## Tuning the density of ZrTi5N4O6 (Cm) by biaxial strain in the (001) plane

The question is at which biaxial strain in the (001) plane the density of ZrTi5N4O6 (Cm) reaches 4.078 g/cm³, within 0.006 g/cm³. We answer it with PBE calculations in GPAW. Keep in mind that calculations are possible at -1, -0.5, 0, +0.5 and +1 % and at no other settings.

The first run, at +0.5 %, gives 4.094 g/cm³.

Known from physics: stretching a crystal usually lowers its density. With the current value too high, the search moves to +1 % and obtains 4.066 g/cm³. No available setting meets the tolerance. The target of 4.078 g/cm³ falls between the results for the neighbouring settings +0.5 % and +1 %, yet both miss it by too much. Closest is +1 %, which gave 4.066 g/cm³. Interpolating linearly between the two results, the target would be reached at about +0.79 %.